My question here is simple: what strain along [111] under uniaxial stress brings the minimum direct gap of GaN (zinc blende) to 1.75 eV, give or take 0.01 eV? To find out, I ran RPBE calculations in Elk. The geometries were relaxed beforehand, using PBEsol. The settings available to me were limited to 0, +0.5, +1 and +1.5 %.

I started at 0 % and got 1.82 eV. At the edge of the available range, the first setting gives a value above the target. The search is thus restricted to one side. Setting +0.5 % is tried next and yields 1.78 eV. A straight line through the last two runs reaches the target at about +0.88 %. The nearest setting available is +1 %, and it gives 1.75 eV. This falls within the tolerance, and I stopped there.